# Matching a wanted density within crystals of space group C2

This part records a search among 15 crystals of space group C2 for a density of 4.69 g/cm³, within 0.10 g/cm³. Each candidate was calculated on its own with PBE in VASP 6.6.1.

Each candidate is listed below with its mean atomic mass, known in advance.

<table>
<tr><th>candidate</th><th>mean atomic mass (u)</th></tr>
<tr><td>GeSe4C</td><td>66.8</td></tr>
<tr><td>Sc4Se2SO3</td><td>41.8</td></tr>
<tr><td>Mg2SiSnP4</td><td>39.9</td></tr>
<tr><td>Al2Ga4As3P2N</td><td>52.8</td></tr>
<tr><td>Sc3B5N8</td><td>18.8</td></tr>
<tr><td>Al2In3Sb5</td><td>100.7</td></tr>
<tr><td>SiO2</td><td>20.0</td></tr>
<tr><td>Cs2VBiO4</td><td>73.7</td></tr>
<tr><td>In3B5N8</td><td>31.9</td></tr>
<tr><td>InB3O6</td><td>24.3</td></tr>
<tr><td>In2TeS2</td><td>84.3</td></tr>
<tr><td>LaScTa2O8</td><td>56.1</td></tr>
<tr><td>CdSi2PbO7</td><td>44.3</td></tr>
<tr><td>ZnHg2S3</td><td>93.8</td></tr>
<tr><td>Hf2GeO6</td><td>58.4</td></tr>
</table>

The choice of candidates follows earlier results for crystals of space group C2: there, those whose mean atomic mass is higher mostly have a density that is higher as well.

1. The search began with Al2Ga4As3P2N, which gave a density of 4.36 g/cm³.
2. Since the result was too low, the next candidate needed a higher mean atomic mass. I chose Hf2GeO6, with 58.4 u, and got 4.58 g/cm³.
3. The result was below the target, so the next run was GeSe4C, with its higher mean atomic mass of 66.8 u. It gave 4.08 g/cm³.
4. With GeSe4C the value moved away from the target, which the rule of thumb did not predict. The mean atomic mass is not the whole story, and I continued. To bring the value up, I turned to a crystal with a higher mean atomic mass. That was Cs2VBiO4, at 73.7 u, which gave 4.79 g/cm³.

This crystal is the one I was looking for, so the search ends here.